Using PBEsol in GPAW 26.7.0, we search for the biaxial strain in the (100) plane at which the in-plane stress of Ta2VC3 (Immm) equals -17.83 GPa to within 2.00 GPa. In answering this, we are restricted to the settings at which a run can be made, namely -2.4, -1.2, +1.2 and +2.4 %.

Our first run is made at -1.2 % and returns -8.63 GPa.

So far the result is too high. Physics tells us that more stretching needs more tensile stress, and following that hint we move to -2.4 %, where the value comes out at -18.18 GPa. This meets the target of -17.83 GPa within the tolerance, which brings the search to an end.